Adjusting strain along [110] under uniaxial stress to reach a chosen uniaxial stress in AlAgTe2 (I-42d)

This search looks for the strain along [110] under uniaxial stress at which AlAgTe2 (I-42d) reaches a uniaxial stress of -0.78 GPa, within 0.08 GPa. I ran the calculations with r2SCAN+SOC in the unnamed code. I can only run calculations at the following settings: -1.6, -0.8, +0.8 and +1.6 %.

I began with a run at -0.8 %, which gave -0.38 GPa. So far the result is too high. It is known that more stretching needs more tensile stress. On that basis I continued with -1.6 %, which gave -0.77 GPa. The result lies within the tolerance of the target, so no further runs are needed.